At which strain along a shortest lattice vector under uniaxial stress does the work function of TaFeSe4 (single layer) reach 4.798 eV, within 0.005 eV? PBE calculations in the unnamed code answer this. Only 0, +1.2, +2.4 and +3.6 % are available as settings for the runs.

We begin with 0 %. The result is 4.734 eV. Since the first run sits at the end of the range and falls short, the next step goes the only way left. We try +2.4 % and obtain 4.799 eV. That is close enough to the target 4.798 eV, and the search ends. It takes two runs in total.